Calculations with PET-MAD-S 1.6 in UPET are made, one candidate after another, to find which of 12 crystals that contain niobium reaches a shear modulus of 88.2 GPa within 3.0 GPa. Previous calculations have established the volume per atom of all candidates. The values are collected in the table that follows.

| candidate | volume per atom (Å³) |
|---|---|
| NbV8MoSi6 (I-42m) | 13.5 |
| Nb2Mo2As3C (P3m1) | 15.2 |
| Hf3NbN4 (C2/c) | 11.5 |
| NbVSiGe (Pmmm) | 15.1 |
| TaNbAs2P2 (Cm) | 17.1 |
| NbPd (P4/nmm) | 16.6 |
| Ta4NbMoC6 (Cm) | 11.0 |
| NbSi3C4 (R3m) | 11.3 |
| NbS (NiAs type) | 15.7 |
| TiTa2Nb3N6 (Cm) | 10.6 |
| Hf2Nb2VC5 (R3m) | 11.3 |
| TaNbP2 (P-6m2) | 15.8 |

For crystals that contain niobium, previous results indicate that the shear modulus is mostly lower where the volume per atom is larger. The choice of the next candidate is based on this trend.

1. Starting with NbSi3C4, one obtains a shear modulus of 127.3 GPa.
2. As the result exceeds the target, the next candidate should have a larger volume per atom. NbV8MoSi6, with 13.5 Å³, gives 112.6 GPa.
3. This is too high, so a crystal with a larger volume per atom is taken next: Nb2Mo2As3C, whose volume per atom is 15.2 Å³. It gives 121.7 GPa.
4. The calculation for Nb2Mo2As3C does not follow the rule of thumb, as the result moves away from the target. Other factors besides the volume per atom are evidently involved, and further candidates are considered. Being too high, this result points to a crystal with a larger volume per atom. The choice falls on TaNbAs2P2 (17.1 Å³), which yields 84.8 GPa.
5. According to a linear estimate, a volume per atom of approximately 16.9 Å³ should meet the target. The nearest of the remaining crystals is NbPd, whose volume per atom is 16.6 Å³, and the calculation gives 32.9 GPa.
6. The result for NbPd moved away from the target, contrary to the rule of thumb. The volume per atom is therefore not the only factor, and the search continues. Since the value is too low, NbS is calculated next, its volume per atom (15.7 Å³) being smaller. The result is 90.0 GPa.

The search thus ends with this crystal, whose value matches the target of 88.2 GPa within the tolerance.